# Setting the transverse strain of Ga3InAs3P (Pmm2) by strain along [010] under uniaxial stress

For Ga3InAs3P (Pmm2), we look for the strain along [010] under uniaxial stress that brings the transverse strain to -0.7 %, to within 0.1 %, using PBE calculations in ABINIT 10.8.3. Runs can be done only at -3, -1.5, +1.5 and +3 %, and at no other settings.

First up is +1.5 %, giving -0.3 %.

So far the result is too high, and a crystal that is stretched in one direction usually shrinks across it. That points to +3 %, and the run there gives -0.7 %.

That falls within tolerance, which finishes the search in two runs.